The question is which of 13 crystals that contain tellurium has a refractive index of 2.76, within 0.03. The refractive index is calculated for one candidate at a time with PBEsol in VASP. Values of minimum direct gap known from earlier calculations are listed below for each candidate:

```
candidate    structure  minimum direct gap (eV)
Be4TeO7          F-43m                      1.4
MgCdTe2         Pmc2_1                      1.5
Mg3ZnCd2Te6         Cm                      1.3
ZnPbTeSe           R3m                      1.3
Al2CdTe4         P-42m                      1.5
KLiTe           P4/nmm                      2.5
KNaTe             Pnma                      2.0
Mg3Te2Se         I-4m2                      2.1
Mg2TeSe          I-42d                      2.3
Be2TeSe          I-42d                      2.0
LiGaTe2          I-42d                      1.7
Mg2Zn2CdTe5       Imm2                      1.4
Mg5Te4Se           I-4                      2.3
```

Among crystals that contain tellurium, refractive index mostly falls as minimum direct gap rises according to earlier results. This trend was used to pick the next candidate.

A first calculation for KNaTe yields 2.12.

The value is too low. A candidate with a smaller minimum direct gap, ZnPbTeSe at 1.3 eV, was calculated next and yields 3.03.

As the result is above the target, LiGaTe2 was chosen next for its larger minimum direct gap (1.7 eV). This gives 2.75.

This is therefore the crystal that was being looked for, with the target of 2.76 met within tolerance.